This search looks for a crystal with a volume per atom of 18.3 Å³, within 0.8 Å³, among 12 crystals of space group P4/mmm that contain tin. Each candidate is calculated separately with PBEsol as implemented in VASP. For each candidate, the mean atomic mass is known in advance. The values are as follows.

| candidate | mean atomic mass (u) |
|---|---|
| Ba2FeSnO6 | 54.5 |
| BaCa2Sn3O9 | 47.8 |
| Ca2FeSnO6 | 35.1 |
| Ag2AuSn | 132.9 |
| Cs2GeSnI6 | 121.9 |
| Sc6SnB2Sb | 53.2 |
| SnPbTeSe | 133.1 |
| SnPbTe2 | 145.3 |
| CaHfCd2Sn4 | 114.8 |
| Sr2FeSnO6 | 44.6 |
| ZrNbSn2O6 | 51.8 |
| InPd2Sn | 111.6 |

Within crystals of space group P4/mmm that contain tin, earlier results associate a higher mean atomic mass mostly with a larger volume per atom, which guides the choice. The search begins with BaCa2Sn3O9, which gives 13.4 Å³. The result is too low. The next candidate therefore has a higher mean atomic mass: Ba2FeSnO6, at 54.5 u, which gives 13.1 Å³. The result for Ba2FeSnO6 moved away from the target, contrary to the rule of thumb, so the mean atomic mass alone does not determine the outcome. The search continues. With the value too low, the next choice is InPd2Sn, whose mean atomic mass of 111.6 u is higher. The calculation gives 17.6 Å³. This lies within the tolerance, which identifies this crystal as the one sought.